Calculations with MACE-MPA-0 in MACE determine which biaxial strain in the (001) plane brings the mean nearest-neighbour distance of Ti2WGe6 (C222) to 2.6470 Å, within 0.0010 Å. Runs are possible only at the following settings: -3, -1.5, 0, +1.5 and +3 %.

The first run, at 0 %, gives 2.6550 Å. Above target. To find the direction, the next run is made at -3 %, which gives 2.6691 Å. A straight line through the last two runs reaches the target at about +1.7 %. The nearest available setting is +1.5 %, which gives 2.6464 Å. The value is within the tolerance. The search ends.